Tuning the density of Al4GaSb5 (Cm) by biaxial strain in the (100) plane

For Al4GaSb5 (Cm) I look for the biaxial strain in the (100) plane that brings the density to 4.39 g/cm³ within 0.01 g/cm³. The runs are PBE calculations done in VASP 6.6.1. The available settings are limited to -2.4, -1.2, 0, +1.2 and +2.4 %. No other settings can be run.

I start at 0 % and obtain 4.32 g/cm³. So far the result is too low. It is known that stretching a crystal usually lowers its density. This points me to −2.4 %, and that run gives 4.47 g/cm³. From the last two runs, a straight line points to about −1.1 %. At −1.2 %, the nearest available setting, the result is 4.39 g/cm³. This result lies close enough to 4.39 g/cm³, and the search ends after three runs.

Below, in order of execution, are all the runs covered in this entry.

```
strain (%)  density (g/cm³)
0                      4.32
−2.4                   4.47
−1.2                   4.39
```